Which of the crystals that contain copper has the required maximum zone-centre phonon frequency without LO shift

This search covers 12 crystals that contain copper. The goal is a maximum zone-centre phonon frequency without LO shift of 160 cm⁻¹ within 20 cm⁻¹, and candidates are calculated one after another using PBE in the unnamed plane-wave code. Earlier calculations give the following values of mean nearest-neighbour distance for the candidates:

\begin{tabular}{lr}
\hline
candidate & mean nearest-neighbour distance (Å) \\
\hline
CsCuAuBr3 (Ama2) & 2.691 \\
InCuO (Pma2) & 1.977 \\
InCuSe2 (P6\_3/mmc) & 2.396 \\
CuAuSn2 (P-3m1) & 2.719 \\
AlCuSiSe4 (I-4) & 2.357 \\
Rb5CuSe3 (P-62m) & 3.003 \\
TiCu (NiAs type) & 2.478 \\
TaCuO3 (Cmcm) & 1.904 \\
NiCu2Sn (F-43m) & 2.628 \\
ScGaCu2O4 (P-3m1) & 1.906 \\
ZnCuO2 (P3m1) & 1.974 \\
Zr2CuPt (P4/mmm) & 2.862 \\
\hline
\end{tabular}

We rely on a trend seen earlier for crystals that contain copper: where the mean nearest-neighbour distance is larger, the maximum zone-centre phonon frequency without LO shift is mostly lower. This helps decide which candidate comes next. First up is NiCu2Sn, with a calculated maximum zone-centre phonon frequency without LO shift of 195 cm⁻¹. Since the value is too high, the next choice is CuAuSn2, whose mean nearest-neighbour distance of 2.719 Å is larger. It yields 190 cm⁻¹. That is above the target, so the next candidate should have a larger mean nearest-neighbour distance: Zr2CuPt, whose mean nearest-neighbour distance is 2.862 Å. It gives 212 cm⁻¹. The rule of thumb failed for Zr2CuPt, whose result moved away from the target. Mean nearest-neighbour distance is only part of the picture, and the search goes on. Since the value is too high, the next choice is Rb5CuSe3, whose mean nearest-neighbour distance of 3.003 Å is larger. It yields 166 cm⁻¹. This crystal falls within the tolerance of the target, so the search ends with it.